# A screen of single layers by ionisation energy

The target is an ionisation energy of 4.87 eV, within 0.10 eV. There are 14 single layers to choose from. Candidates are calculated one by one, using PBEsol in ABINIT. Each candidate's band gap comes from an earlier calculation. The table gathers these values.

```
candidate   band gap (eV)
VReS4               1.313
PbCl2               2.947
Ga3P2N              1.198
GeCl2               2.510
Al4P3N              1.217
Ga3As2N             0.241
PtTe2               0.723
ZrHf4TiS12          0.716
GeI2                2.029
GeSnO4              2.958
SnSe2               0.733
InCl                2.620
SnI2                1.952
AlP                 2.279
```

Earlier results cover single layers. In them, the ionisation energy is mostly higher where the band gap is larger. This helps decide which candidate to try.

1. AlP is calculated first. The result is 5.41 eV.
2. The value is too high. The next crystal, SnI2, has a smaller band gap: 1.952 eV. It gives 5.83 eV.
3. This step went the wrong way. SnI2 was chosen for its band gap, but the result moved away. The band gap alone does not decide. The search continues. Since the value exceeds the target, the next candidate was chosen with a smaller band gap. This is Ga3P2N, at 1.198 eV, and the result was 4.93 eV.

This is the crystal we were looking for.